Search among 12 crystals of space group Fm-3m that contain phosphorus for one with a density of 5.594 g/cm³, with a tolerance of 0.100 g/cm³. The density of each candidate is calculated in turn, with PBE in VASP 6.6.1. Known mean atomic mass for all candidates:

```
candidate	mean atomic mass (u)
BiP6	56.40
SrP10	36.12
RuP7	39.74
K6SbP	48.42
In3P	93.86
CsSi6P8	36.61
P	30.97
Ti3PO6	27.06
MoP3	47.22
Ge3P4	48.83
LiPS3	26.82
La2RuP6	62.75
```

Within crystals of space group Fm-3m that contain phosphorus, earlier results mostly pair a higher mean atomic mass with a higher density. The selection follows this.

For LiPS3, the first candidate, the calculated density is 2.317 g/cm³. Below target, so the next pick is BiP6, whose mean atomic mass, 56.40 u, is higher. Result: 3.299 g/cm³. Too low. Next is In3P, which has a higher mean atomic mass (93.86 u), giving 6.297 g/cm³. With the value too high, La2RuP6 comes next for its lower mean atomic mass of 62.75 u, and it gives 5.623 g/cm³. That matches the target within tolerance, and the search ends with this crystal.